The task is to identify which of 8 crystals that contain iodine reaches a band gap of 0.721 eV within 0.100 eV. Calculations with PBE in GPAW treat one candidate at a time.

Earlier calculations provide the mean nearest-neighbour distance for all candidates. These values are collected below.

```
candidate    structure  mean nearest-neighbour distance (Å)
Na3I2Br          P-3m1                                3.162
Mg2CdPI2Cl      P4/mmm                                2.840
Cs2Pb2I3Br3       Pmmm                                3.318
Sc2PI3          P4/mmm                                2.833
Cs4PbI6           R-3c                                3.524
CaPbPI            Pmm2                                2.824
RbSrIBr2        P4/mmm                                3.293
RbAgIBr            R3m                                3.143
```

Within crystals that contain iodine, earlier results link a larger mean nearest-neighbour distance to a larger band gap in most cases. The candidates are chosen accordingly. For Cs4PbI6, the first candidate, the calculation gives 3.425 eV. To bring the value down, the next candidate is RbAgIBr, with a smaller mean nearest-neighbour distance of 3.143 Å. Its result is 2.096 eV. The result lies above the target. The search therefore moves to Mg2CdPI2Cl, whose mean nearest-neighbour distance is smaller at 2.840 Å, and obtains 0.000 eV. No untried candidate has a mean nearest-neighbour distance between 2.840 Å and 3.143 Å, which is the range that the guiding rule and the results so far indicate for the wanted crystal. The search therefore stops at this point. Its closest result was the value of 0.000 eV for Mg2CdPI2Cl.